For In2Cu3Bi (Amm2), the aim is a lattice parameter b of 4.0744 Å, within 0.0060 Å. The pressure is varied, and each setting is calculated with PBEsol in VASP 6.6.1. Runs can be carried out at 0, 2.5, 5 and 10 GPa, and at no other setting.

A first run at 2.5 GPa gives 4.1654 Å.

Because pressure usually shortens the lattice parameters, the search can respond to a value that is too high in a definite way. It continues with 10 GPa. That run gives 4.0749 Å. This lies within the tolerance of the target, and the search ends.